Screening crystals of space group Immm for a target density of states near the Fermi level

This memo reports a search among 8 crystals of space group Immm for one with a density of states near the Fermi level of 1.175 states/eV per atom, to within 0.030 states/eV per atom. Candidates are calculated one after another with HSE12s using the unnamed code. Relaxation of the crystal structures had been carried out with r2SCAN beforehand.

The mean atomic mass of every candidate is already known and is listed below.

| candidate | mean atomic mass (u) |
|---|---|
| V3CN2 | 32 |
| PdRh2 | 104 |
| Zr3CN2 | 52 |
| Ti3CN2 | 31 |
| NiRh2 | 88 |
| Rh2Ir | 133 |
| Rh2Ru | 102 |
| Hf3CN2 | 96 |

Among crystals of space group Immm, a higher mean atomic mass has mostly gone with a higher density of states near the Fermi level in earlier results, and the search uses this as a guide.

First up is Hf3CN2, at 0.209 states/eV per atom. Since the result falls short, PdRh2 is chosen for its higher mean atomic mass of 104 u. Result: 1.172 states/eV per atom. The crystal meets the requirement, so no further candidates are checked. Total: two runs.